We want to know the biaxial strain in the (110) plane for which the phonon-limited hole mobility at 300 K of SiC (zinc blende) comes to 211.5 cm²/(V s) within 7.0 cm²/(V s). Calculations with PBEsol, carried out in Quantum ESPRESSO, will tell us. The mobility also draws on other calculations: HSE06 bands from VASP, and GGA electron–phonon couplings from Quantum ESPRESSO. Only -2.25, -1.5, -0.75 and 0 % are available as settings for the runs, and any answer must be chosen from among them.

The first calculation, at 0 %, yields 168.9 cm²/(V s).

Run one took an extreme setting and fell short. Settings on one side are all that is left. Trying -1.5 % gives 260.8 cm²/(V s).

A linear estimate from the last two runs puts the target at roughly -0.70 %. The nearest setting available is -0.75 %, which gives 212.0 cm²/(V s).

The result is within the accepted tolerance, so we can stop.